**Matching a desired band gap within a set of crystals of space group R-3m**

The task is to pick, from 9 crystals of space group R-3m, a crystal with a band gap of 0.96 eV within 0.08 eV. We calculate the band gap with PBE+D3 in CP2K, one candidate at a time. Earlier calculations provide the formation energy of each candidate, and we list these values here.

| candidate | formation energy (eV/atom) |
|---|---|
| LiSbS2 | -0.7566 |
| NaAgF2 | -1.8434 |
| NaAgBr2 | -1.1445 |
| Ba2Al2HgO6 | -2.1884 |
| LiCu | -0.0897 |
| Ag2TeSe | -0.0392 |
| Lu2BiP | -1.1853 |
| NaAgCl2 | -1.2499 |
| Ag2PSe | 0.1622 |

The choice is guided by a trend seen in earlier results for crystals of space group R-3m: a higher formation energy mostly comes with a smaller band gap.

We begin with NaAgCl2, which gives 2.43 eV. The value lies above the target, so the next candidate should have a higher formation energy. We choose Ag2TeSe (-0.0392 eV/atom) and obtain 0.00 eV. The last two results, taken along a straight line, point to a formation energy of about -0.5175 eV/atom. Among those left, LiSbS2 with -0.7566 eV/atom is nearest, and it gives 0.98 eV. This is the crystal we wanted, and the search ended after three runs.